Finding a crystal with a target Young's modulus among crystals that contain oxygen

Among 12 crystals that contain oxygen, find one with a Young's modulus of 86.22 GPa (tolerance 8.00 GPa). Calculations: BLYP in SIESTA 5.4.2, one candidate per run. Earlier calculations give the mean nearest-neighbour distance of each candidate:

| candidate | structure | mean nearest-neighbour distance (Å) |
|---|---|---|
| TiSiO4 | F-43m | 1.679 |
| AuHO | Fddd | 1.913 |
| BaTiO3 | cubic perovskite | 2.206 |
| InHO | Fddd | 2.082 |
| CaTiO3 | cubic perovskite | 2.122 |
| PbTiO3 | cubic perovskite | 2.172 |
| NaTaO3 | cubic perovskite | 2.168 |
| TaAgO3 | cubic perovskite | 2.181 |
| WO3 | ReO3 type | 1.934 |
| LaGa2BiO6 | R3 | 2.097 |
| HfWO4 | P4/mmm | 2.184 |
| ScGa2BiO6 | R3 | 2.039 |

Earlier results for crystals that contain oxygen show that a larger mean nearest-neighbour distance mostly goes with a higher Young's modulus, which guides the choice here.

First up: TaAgO3, giving 234.10 GPa.

Since the value is too high, the next candidate is AuHO, whose mean nearest-neighbour distance is smaller (1.913 Å). Result: 89.17 GPa.

So this one matches 86.22 GPa, and the search ends here.